### A search over the biaxial strain in the (001) plane for a desired c-axis Drude plasma energy in Rh (fcc)

The question considered here is which biaxial strain in the (001) plane brings the c-axis Drude plasma energy of Rh (fcc) to 10.28 eV, to within 0.02 eV. It is answered by calculations in the unnamed code with r2SCAN. Runs were possible at -1.6, -0.8, +0.8 and +1.6 % only, and the discussion below is confined to these settings.

As a starting point, the calculation at -0.8 % gives 10.50 eV. The result is too high. Since one run alone does not indicate the direction in which to proceed, a further calculation follows at +0.8 %, which yields 10.27 eV. The result agrees with the target of 10.28 eV to within the tolerance, so no further runs are required.